**Which of the crystals of space group I-4m2 had the formation energy we wanted**

Among 9 crystals of space group I-4m2, we looked for a crystal whose formation energy came to −1.6743 eV/atom, to within 0.1000 eV/atom, running r2SCAN in the unnamed code for one candidate at a time.

The table below gave the volume per atom for every candidate, taken from earlier calculations.

| candidate | volume per atom (Å³) |
|---|---|
| ZrHfTi2O8 | 12.224 |
| Ge2SnPb2C | 26.274 |
| ZrHf2NbN4 | 11.506 |
| Zr2HfTiN4 | 11.383 |
| WMoC | 12.300 |
| GeBi2Te2S2 | 29.903 |
| Ca2CrWO8 | 14.335 |
| Si3Ge5Pb2 | 24.985 |
| RbKCuBr4 | 37.806 |

Among crystals of space group I-4m2, earlier results showed a larger volume per atom mostly going with a higher formation energy, and that guided which candidate we picked.

First up was Zr2HfTiN4. Its formation energy was −1.8944 eV/atom. Since the result was below the target, we moved to a larger volume per atom and took WMoC (12.300 Å³), which gave −0.0574 eV/atom. It was too high, so we went for a crystal with a smaller volume per atom. That was ZrHf2NbN4, at 11.506 Å³, and it came out at −1.7128 eV/atom. So this was the crystal we had been looking for.